This search aimed to find the biaxial strain in the (001) plane that brings the volume per atom of Ta3WO8 (Cmmm) to 12.24 Å³, within 0.02 Å³. All runs used PET-OMat-S in UPET 0.3.1. Runs were only possible at 0, +1, +2 and +3 %.

The search began at +2 %. The result was 12.48 Å³. Because stretching a crystal usually gives it more volume and the last result was too high, the next setting followed directly: 0 %. Its run gave 12.24 Å³. The value was within the tolerance, so we stopped after two runs.